This section searches 13 crystals that contain oxygen for a band gap of 2.95 eV within 0.20 eV, calculating one candidate after another with HSEsol in VASP. Before the calculations reported here, each structure was relaxed using PBEsol. For every candidate the mean atomic mass is available in advance:

```
candidate            mean atomic mass (u)
PbTiO3 (P4mm)                          61
Na2CaV4O12 (P4/nbm)                    25
SiO2 (I-42d)                           20
LiTaO3 (R3c)                           47
YAlO3 (P3m1)                           33
LiCoO2 (R-3m)                          24
TiAl2BiO6 (R3)                         41
KRu2BiO6 (P4/mmm)                      55
CoHg5O6 (P3m1)                         96
Sc2AlInO6 (R3)                         33
GeO2 (Pbcn)                            35
Ti2SnPb3O9 (P4mm)                      65
ZrHf2TiO8 (I-4)                        52
```

Among crystals that contain oxygen, a higher mean atomic mass has in earlier results mostly gone with a smaller band gap. The choice of candidates follows this rule.

ZrHf2TiO8 is calculated first. Its band gap is 5.01 eV.

Since the value lies above the target, Ti2SnPb3O9 is chosen for its higher mean atomic mass of 65 u. It yields 2.81 eV.

The tolerance is met, and this crystal is the one looked for. The search took two runs.